This memo sets out a search for the strain along [100] under uniaxial stress giving TiCu (P4/nmm) a transverse strain of 0.6 % within 0.1 %, using PBE calculations in GPAW. For this study, calculations are possible at -1.6, -0.8, +0.8 and +1.6 % and at no other setting.

The initial run was made at +0.8 % and gave -0.3 %.

The result stands too low, and a crystal that is stretched in one direction usually shrinks across it. On that basis -1.6 % is chosen next and gives 0.6 %.

This meets the target of 0.6 % within tolerance. The search is complete after two runs.